Among 12 crystals that contain boron, we look for a minimum direct gap of 2.6 eV, within 0.2 eV. One candidate at a time, rVV10 calculations in VASP give the minimum direct gap.

Earlier calculations give the formation energy for every candidate, as the following table shows.

\begin{tabular}{lrr}
\hline
candidate & structure & formation energy (eV/atom) \\
\hline
AlB3As2N2 & Pmm2 & -0.0251 \\
BN & P6\_3/mmc & -1.3418 \\
BN & Fmm2 & -1.3437 \\
BN & P-6m2 & -1.3439 \\
Al2In2BN5 & R3m & -0.4629 \\
AlB5As6 & P-62m & 0.4304 \\
AlB5N6 & P-62m & -1.1466 \\
AlB2N3 & C2/m & -1.0128 \\
AlGa2B2N5 & Imm2 & -0.7433 \\
BN & zinc blende & -1.2571 \\
GaB2P3 & Imm2 & -0.2658 \\
B4AsN3 & Amm2 & -0.2751 \\
\hline
\end{tabular}

Among crystals that contain boron, a higher formation energy mostly goes with a smaller minimum direct gap, according to earlier results. This guides which candidate we try.

For AlB5As6, the first candidate, we get 0.6 eV. The value falls short, and AlB3As2N2 (formation energy -0.0251 eV/atom, which is lower) comes next, giving 1.0 eV. We need a higher result, so we take Al2In2BN5, with a lower formation energy of -0.4629 eV/atom. The calculation gives 0.6 eV. Contrary to the rule of thumb, the value for Al2In2BN5 lies further off, so the formation energy is not the whole story. We need a higher result, so we take AlB2N3, with a lower formation energy of -1.0128 eV/atom. The calculation gives 2.7 eV. The search therefore ends with this crystal as the one we are looking for.